Among 12 crystals that contain antimony, one with a Young's modulus of 73.47 GPa, within 2.00 GPa, is wanted. The calculations are done with PET-OMat-S+D3(BJ) in UPET, candidate by candidate. The table below collects the mean nearest-neighbour distance of the candidates, taken from earlier calculations.

```
candidate             mean nearest-neighbour distance (Å)
Al2In4SbAs5 (Cm)                                   2.5609
AlGaInSb3 (Cm)                                     2.6877
Ca6SbAsN2 (Fm-3m)                                  2.5751
AlGaSbAs (Pm)                                      2.5111
Al2GaSb2P (P3m1)                                   2.5060
Al5In3Sb4As2P2 (Cm)                                2.5160
Ga4In4Sb4AsP3 (P3m1)                               2.5007
Al3In5Sb4As2P2 (Cm)                                2.5549
Ga4BiSb3 (Cm)                                      2.6661
Al5GaSb2As4 (P1)                                   2.4877
BiSb5Te6Se3 (Cm)                                   2.9828
Sb3As5Se12 (Pm)                                    2.5388
```

Among crystals that contain antimony, earlier results suggest that the Young's modulus is mostly lower when the mean nearest-neighbour distance is larger. The search makes use of this trend. The search starts with Al2GaSb2P, which gives 80.32 GPa. That is too high. Moving to a larger mean nearest-neighbour distance, we take Sb3As5Se12, whose mean nearest-neighbour distance is 2.5388 Å. Its result is 27.47 GPa. The linear estimate from the last two results is a mean nearest-neighbour distance of about 2.5103 Å. The closest remaining candidate is AlGaSbAs, with 2.5111 Å, and it yields 81.05 GPa. Since the result is above the target, we look for a larger mean nearest-neighbour distance. Al5In3Sb4As2P2, at 2.5160 Å, gives 72.20 GPa. The search ends here, as this crystal matches what we were looking for.